Among 14 crystals that contain mercury, a crystal is sought whose minimum direct gap is 2.68 eV, within 0.10 eV. Each candidate is calculated in turn with G0W0@PBE, using VASP 6.6.1. Structural relaxation had been carried out earlier with PBEsol, not with the method of these calculations. For all candidates the mean atomic mass is known in advance, as listed here.

```
candidate                 mean atomic mass (u)
CaMg2Hg3O6 (C2/m)                           66
Mg2Hg3Se5 (Imm2)                           105
ZnHgS2 (P3m1)                               83
ZnHgS2 (P-4m2)                              83
KHgF3 (cubic perovskite)                    59
ZnHgS2 (P6_3mc)                             83
HgF2 (fluorite)                             80
MgHgS2 (P6_3mc)                             72
ZnCd2HgS4 (P3m1)                            77
Mg3HgSe4 (P-43m)                            74
MgHgSe2 (P3m1)                              96
MgZnHgS3 (P3m1)                             64
ZnHgPI (Pmm2)                              106
Na4HgP2 (R-3m)                              51
```

For crystals that contain mercury, previous results indicate that the minimum direct gap is mostly smaller where the mean atomic mass is higher. Candidates are chosen accordingly.

The calculation for KHgF3, the first candidate, gives a minimum direct gap of 5.26 eV. The result exceeds the target, so the search turns to a higher mean atomic mass. With MgHgSe2, whose mean atomic mass is 96 u, the value is 0.82 eV. The last two results, joined by a straight line, point to a mean atomic mass near 80 u. The closest remaining candidate, HgF2 (80 u), gives 2.68 eV. This crystal fulfils the requirement. No further candidates are examined.